## A search among crystals of space group I-42m for a given transverse speed of sound

The target is a transverse speed of sound of 2.103 km/s, within 0.070 km/s. There are 15 crystals of space group I-42m to choose from. Each is calculated in turn with PET-OMAD-S in UPET 0.3.1.

The candidates and their known mean atomic masses are listed below.

| candidate | mean atomic mass (u) |
|---|---|
| CaRu4Sn6 | 105.15 |
| Cu2HgPbTe4 | 130.66 |
| Ga4SbAsP2 | 67.19 |
| Zr4Ag4Si5Ge3 | 72.17 |
| AlIn3As4 | 83.89 |
| Ga4SbPN2 | 57.45 |
| Al8Bi2SbAs5 | 70.64 |
| Sc2CuAgS4 | 48.70 |
| Ge4SnPb3 | 128.85 |
| Cu2HgGeTe4 | 113.84 |
| Cu3SbTe4 | 102.85 |
| Ga4SbAs2P | 72.68 |
| Mg2AlAgSe4 | 62.42 |
| AlGa2InP4 | 50.64 |
| Al4SbAsP2 | 45.82 |

For crystals of space group I-42m, earlier results link the mean atomic mass and the transverse speed of sound. A higher mean atomic mass mostly means a lower transverse speed of sound. The choice of candidates follows this rule.

For Al4SbAsP2, the first candidate, the calculated transverse speed of sound is 3.311 km/s.

Since the value is too high, we move to a higher mean atomic mass. The candidate is Cu3SbTe4 (102.85 u), which gives 1.656 km/s.

Joining the last two results by a straight line points to a mean atomic mass near 87.45 u. AlIn3As4 is nearest among those left, with 83.89 u, and gives 2.254 km/s.

This search closes without a result. The target is 2.103 km/s. The results so far place the wanted mean atomic mass between 83.89 u and 102.85 u. No untried candidate has a value there. The best result was 2.254 km/s, for AlIn3As4.